At which strain along [001] under uniaxial stress does the uniaxial stress of Zn3HgTeS3 (Cm) come to -0.7 GPa, within 0.1 GPa? I answered this with calculations using Stillinger-Weber in LAMMPS. Only -1.5, -0.75, +0.75 and +1.5 % can be used as settings.

Starting at +1.5 %, I obtain 1.2 GPa. I found the value to be too high. As more stretching needs more tensile stress, the next setting to try was +0.75 %, and it gave 0.6 GPa. A straight line through the last two runs reaches the target at about -0.87 %. The nearest available setting is -0.75 %, which gives -0.6 GPa. The value is within the tolerance, so the search was complete after three runs.